Using PBEsol in VASP, I calculate the formation energy of 9 crystals of space group I4/mmm one at a time until one gives -1.9480 eV/atom within 0.0500 eV/atom.

I list below the mean nearest-neighbour distance of each candidate, as known from earlier calculations.

```
candidate	mean nearest-neighbour distance (Å)
TaGe3	2.72
Cu3Au5	2.75
Fe5Ni4	2.45
Hf2Ti3N5	2.10
NiCu2Pt	2.57
ScAl2InAs4	2.71
Zr2TaC3	2.25
Y2GaN3	2.18
YCo2Ge2	2.45
```

For crystals of space group I4/mmm, a larger mean nearest-neighbour distance has mostly gone with a higher formation energy in earlier results, and this guided my choice.

I start with TaGe3, whose formation energy comes out at 0.1825 eV/atom.

The result is too high. I move to a smaller mean nearest-neighbour distance and try Hf2Ti3N5 (2.10 Å), which gives -1.9363 eV/atom.

With this result, the search is complete. This is the crystal I was after.